Using PBE in Quantum ESPRESSO, we searched for the strain along [100] under uniaxial stress that brings the volume per atom of Hf3Ti5N8 (Pmmm) to 10.59 Å³, with a tolerance of 0.01 Å³. The calculations could only be carried out at -0.8, 0, +0.8 and +1.6 %, so the answer has to be read from these settings.

Our starting point was 0 %, where the calculation gave 10.53 Å³. The value obtained so far was too low, and since stretching a crystal usually gives it more volume, the search moved to +1.6 %, which gave 10.64 Å³. A linear estimate from the latest two points places the target at roughly +0.87 %, and the run at the nearest setting, +0.8 %, returned 10.58 Å³. Since this is within the tolerance, the search was complete.